Worked exercise: from a list of 10 crystals of three elements, identify one with a volume per atom of 11.2 Å³, give or take 0.3 Å³. The calculations use PBE+U in VASP 6.6.1 and are done one by one. Each candidate's mean atomic mass is available in advance, and the values are set out below.

<table>
<tr><th>candidate</th><th>mean atomic mass (u)</th></tr>
<tr><td>Eu3AlBi3 (Cmce)</td><td>158.54</td></tr>
<tr><td>Cr3AgF10 (P6_3mc)</td><td>32.42</td></tr>
<tr><td>SrCr3O7 (Pmmn)</td><td>32.33</td></tr>
<tr><td>NbCr3O7 (P-1)</td><td>32.81</td></tr>
<tr><td>FeBF5 (P4/n)</td><td>23.09</td></tr>
<tr><td>TaCoO4 (I4_1md)</td><td>50.65</td></tr>
<tr><td>EuIn6Fe6 (Immm)</td><td>90.46</td></tr>
<tr><td>Gd3Pd7P4 (C2/m)</td><td>95.76</td></tr>
<tr><td>V2Sb3O8 (C2/c)</td><td>45.78</td></tr>
<tr><td>CrHg2O3 (C2/c)</td><td>83.53</td></tr>
</table>

For crystals of three elements, earlier results indicate that the volume per atom is mostly larger where the mean atomic mass is higher. We let this steer the search. Starting with CrHg2O3, the calculation gives 14.9 Å³. The result is above the target. The next candidate should have a lower mean atomic mass, and TaCoO4, at 50.65 u, gives 11.2 Å³. That matches the target of 11.2 Å³, so this crystal is the one sought.